### GeSe (Pnma): strain along [010] under uniaxial stress required for a given minimum direct gap

The question was at which strain along [010] under uniaxial stress the minimum direct gap of GeSe (Pnma) would be 1.072 eV, with a tolerance of 0.010 eV. It was answered by runs with r2SCAN+rVV10 in VASP. The runs were restricted to the following settings: -1.5, -0.75, 0, +0.75 and +1.5 %.

At 0 %, the starting point, the result was 1.017 eV.

The value lay below the target. Since a single run gave no direction, a second was made at +1.5 %, giving 1.115 eV.

A linear estimate from the last two runs gave about +0.84 %, and the calculation was therefore made at +0.75 %, the nearest setting, yielding 1.065 eV.

The result lay within the tolerance around the target of 1.072 eV, so no further run was made.